The aim here is to find, among 12 crystals with the spinel structure, one with a lattice parameter a of 9.889 Å to within 0.100 Å. Each candidate is calculated in turn using PBE in GPAW.

Below we list the mean atomic mass, which is already available for all candidates.

| candidate | mean atomic mass (u) |
|---|---|
| LiMn2S4 | 35.01 |
| ZnAl2O4 | 26.19 |
| CaY2S4 | 49.45 |
| CaLu2S4 | 74.04 |
| MgCo2O4 | 29.45 |
| CdAl2O4 | 32.91 |
| CuIr2S4 | 82.32 |
| MgCr2Se4 | 63.45 |
| ZnAl2Se4 | 62.18 |
| In2FeS4 | 59.10 |
| Y2MgSe4 | 74.00 |
| Cr2CdS4 | 49.23 |

Earlier work on crystals with the spinel structure suggests a helpful rule for them: where the mean atomic mass is higher, the lattice parameter a is mostly larger as well. This guides the choice. The search opens with Y2MgSe4, and its lattice parameter a is 11.673 Å. That is too high, so we turn to a crystal with a lower mean atomic mass: Cr2CdS4, whose mean atomic mass is 49.23 u. It gives 10.302 Å. Too high, so a lower mean atomic mass is called for. The next choice is LiMn2S4, at 35.01 u, and it yields 9.871 Å. This crystal fits the target of 9.889 Å, which ends the search.